# Finding the share of Se replaced by As that gives MgZn4Te2Se3 (Cm) a chosen lattice parameter b

At what share of Se replaced by As does the lattice parameter b of MgZn4Te2Se3 (Cm) reach 4.1105 Å, within 0.0040 Å? We answer this with calculations using r2SCAN in the unnamed plane-wave code. Only the following settings are available for runs: 0, 6.67, 11.11 and 16.67 %.

At 6.67 %, the starting point, the result is 4.1598 Å.

Too high, but a single point says nothing about the slope. We therefore run at 0 %, which gives 4.1810 Å.

We moved away from the target, so the next run is at 11.11 %, on the opposite side. It gives 4.1428 Å.

The linear estimate from the last two runs is about 20.5 %. The nearest setting we can use is 16.67 %, and it yields 4.1081 Å.

That is within the tolerance, and the search is complete.